**Target mean nearest-neighbour distance for GeSnTe2 (single layer): search over biaxial strain in its plane**

At which biaxial strain in its plane does the mean nearest-neighbour distance of GeSnTe2 (single layer) come to 2.783 Å, within 0.001 Å? Calculations with LDA in VASP are used to answer this. Calculations are available only at the following settings: 0, +1, +2 and +4 %.

A first calculation at 0 % gives 2.787 Å. The first run used the extreme setting at one end of the available range, and its value was already too high. Only settings on one side of it could therefore bring the value down, and the next run used +2 %, which gave 2.782 Å.

This lies within the tolerance of the target value, and the search ends here. An interpolation between runs places exactly 2.783 Å at about +1.60 %.